# Determination of the biaxial strain in the (001) plane at which Ru2SiGe (Pmn2_1) reaches a specified strain normal to the plane

At which biaxial strain in the (001) plane does the strain normal to the plane of Ru2SiGe (Pmn2_1) come to -0.4 %, to within 0.1 %? Calculations with MACE-MPA-0 in MACE are used to answer this. Calculations are available only at the following settings: -1, -0.5, +0.5 and +1 %.

At -0.5 %, the initial calculation yields 0.4 %. So far the result is too high. It is known that a crystal that is stretched in a plane usually gets thinner across it. The search therefore moves to +0.5 %, which yields -0.4 %. This value meets the target of -0.4 % within the tolerance, which concludes the search.